**Tuning the volume per atom of Cr4Se3S3 (R3) by strain along [0001] under uniaxial stress**

This search looks for the strain along [0001] under uniaxial stress at which Cr4Se3S3 (R3) has a volume per atom of 18.905 Å³, within 0.010 Å³. Each run uses SevenNet-l3i5 in SevenNet 0.13.0. Runs are available only at -0.8, 0, +0.8 and +1.6 %.

At 0 %, the first run gives 18.834 Å³. So far the result is too low. Because stretching a crystal usually gives it more volume, the search moved to +0.8 %. That run gave 18.909 Å³. The target of 18.905 Å³ is reached within the tolerance. The search ends here after two runs.